For LaYCl6 (P-6), we search for the biaxial strain in the (0001) plane that yields a band gap of 4.418 eV within 0.005 eV, running r2SCAN calculations in GPAW. Runs are available at 0, +1, +2 and +3 % and at no other settings.

A first run at 0 % returns 4.503 eV. With the first run at the edge of the range and its value too high, every remaining candidate lies on one side. The search turns to +1 % and obtains 4.467 eV. From the last two runs, a linear estimate gives about +2.4 %. The nearest setting we can use is +2 %, which yields 4.435 eV. A linear estimate places the target at about +2.5 %. Taking the nearest available setting, +3 %, we obtain 4.408 eV. Between the adjacent settings +2 % and +3 %, the result passes through 4.418 eV, but neither setting comes within the tolerance. Of the two, +3 % lies closer, giving 4.408 eV. Interpolating linearly, the target corresponds to roughly +2.6 %.